**Finding a target isotopically pure lattice thermal conductivity at 300 K among crystals of space group I-4m2**

Question for this entry: which of the 13 crystals of space group I-4m2 reaches an isotopically pure lattice thermal conductivity at 300 K of 30.40 W/(m K) (within 2.00 W/(m K))? Each candidate gets its own PET-OMat-S calculation in UPET. Earlier calculations give the following Debye temperatures for the candidates:

| candidate | elastic Debye temperature (K) |
|---|---|
| AlIn2AsP2 | 312.38 |
| Ga3In5Sb8 | 196.19 |
| Ga3SbP2 | 329.17 |
| AlGa2Sb2P | 294.72 |
| Ga2InP3 | 360.94 |
| AlIn2Sb2P | 239.07 |
| In3AsP2 | 268.92 |
| Al3As2P | 422.88 |
| AlGa2Sb3 | 262.10 |
| MgZn2SeS2 | 313.72 |
| AlIn2P3 | 344.74 |
| GaIn2Bi3 | 147.33 |
| Al3Sb2As | 306.69 |

For crystals of space group I-4m2, earlier results suggest that when the Debye temperature is higher, the isotopically pure lattice thermal conductivity at 300 K is mostly higher as well. That guides my next pick. First run: AlIn2AsP2, with an isotopically pure lattice thermal conductivity at 300 K of 17.64 W/(m K). Below target. Next candidate: Ga2InP3, Debye temperature 360.94 K, which is higher. It gives 45.66 W/(m K). The last two results point, along a straight line, to a Debye temperature near 334.49 K. I ran Ga3SbP2, whose Debye temperature is 329.17 K, and got 20.01 W/(m K). By a straight line through the last two points, the target lies at a Debye temperature of about 342.04 K. Of the candidates left, AlIn2P3 is closest with 344.74 K. It gives 29.69 W/(m K). Close enough to 30.40 W/(m K). This is the one.